**Finding a crystal with a set minimum direct gap among crystals of space group I-4m2**

Among 11 crystals of space group I-4m2, we looked for a minimum direct gap of 0.5 eV to within 0.1 eV, calculating one candidate at a time with r2SCAN in VASP. Structure relaxation had been done in advance, with PBEsol.

The candidates and their already known mean atomic masses were as follows.

```
candidate   mean atomic mass (u)
HfSi2SnO8                  40.11
Al2In3P5                   55.33
YSc2InN4                   43.71
ZrSi2GeO8                  29.00
In2BP3                     55.56
ScNbSi2O8                  26.84
Al3Ga2As4P                 55.11
Zn2HgTe3                  119.02
AlIn2Sb3                  103.65
Cd5TeS4                    81.79
MgZn4O5                    36.58
```

Earlier results had shown that, for crystals of space group I-4m2, the mean atomic mass and minimum direct gap mostly move in opposite directions, a higher mean atomic mass going with a smaller minimum direct gap. This informed the choice.

The search began with MgZn4O5. Its minimum direct gap was 1.5 eV.

Too high. The next candidate, In2BP3, had a higher mean atomic mass of 55.56 u and came out at 0.5 eV.

So this was the crystal in question, found after two runs.